I looked for the biaxial strain in the (111) plane that gives BaSrHf2O6 (Fm-3m) a volume per atom of 14.69 Å³, allowing 0.02 Å³ either way. The calculations use PBE in VASP. The available runs cover -1, -0.5, 0, +0.5 and +1 % and nothing in between.

The first run, at 0 %, gives 14.51 Å³. At this point the value was too low, and it is known that stretching a crystal usually gives it more volume. Following that, I tried +0.5 %, which gave 14.60 Å³. By a linear estimate from the last two runs, the target lies near +1.00 %. I run the closest available setting, +1 %, and get 14.70 Å³. This lies close enough to the target of 14.69 Å³, and I stopped after three runs.